Searching crystals of space group Cm for a target minimum direct gap

We seek, among 12 crystals of space group Cm, a crystal whose minimum direct gap equals 0.328 eV to within 0.050 eV, calculating the minimum direct gap of each candidate in turn with VASP 6.6.1 using rev-vdW-DF2.

The mean nearest-neighbour distance of each candidate is known from earlier calculations and is listed in the following table.

```
candidate    mean nearest-neighbour distance (Å)
Sb4Te4SeS                                  2.919
HgPbSe2                                    2.718
GeSn2Se3S3                                 2.575
W3Se2S4                                    2.444
WMoS4                                      2.411
Sn7PbO8                                    2.165
GeBiSbTe4                                  2.993
In8Te2Se3S3                                2.655
MoTeN3F3                                   1.681
Sn4AsClF4                                  2.333
As4Te3S3                                   2.577
Ga2InTeSe2                                 2.558
```

Earlier results for crystals of space group Cm point to a common trend: where the mean nearest-neighbour distance is larger, the minimum direct gap is mostly smaller. This relation guided the choice of candidates. The first calculation, for Sn4AsClF4, returns 0.572 eV. Because the last value is too high, W3Se2S4 is chosen next for its larger mean nearest-neighbour distance of 2.444 Å, yielding 1.704 eV. Contrary to the guiding rule, the result for W3Se2S4 lies further from the target, so factors other than the mean nearest-neighbour distance also play a part. As the result exceeds the target, the search turns to a crystal with a larger mean nearest-neighbour distance, namely GeBiSbTe4 (2.993 Å), and obtains 0.305 eV. As this result meets the target within the tolerance, this crystal is the one being looked for, and the search was complete after three runs.